A formation energy of -0.70 eV/atom, to within 0.03 eV/atom, is sought among 9 crystals that contain hafnium. One candidate at a time is calculated with PBE+D3(BJ) in GPAW. For each candidate, the mean atomic mass is available in advance, as shown below.

| candidate | mean atomic mass (u) |
|---|---|
| HfTaSe4 (C2/m) | 112.55 |
| ZrHf4Se10 (C2/m) | 106.33 |
| HfSeS (P-3m1) | 96.51 |
| ZrHfTiSnS8 (P2/m) | 57.73 |
| ZrHfF8 (C222) | 42.17 |
| ZrHfSe4 (P-3m1) | 97.60 |
| HfMoSe4 (P-3m1) | 98.39 |
| ZrHfTe2S2 (Pm) | 98.17 |
| ZrHfNbTe6 (Cm) | 125.36 |

In earlier results for crystals that contain hafnium, the mean atomic mass and the formation energy mostly rise together: a higher mean atomic mass is accompanied by a higher formation energy. The choice of candidates follows this trend.

The search is begun with ZrHfF8, for which -3.67 eV/atom is obtained. The value falls short of the target. Next, ZrHfNbTe6 is chosen for its higher mean atomic mass (125.36 u), and -0.70 eV/atom is obtained. The crystal looked for is thus identified, its result matching the target of -0.70 eV/atom.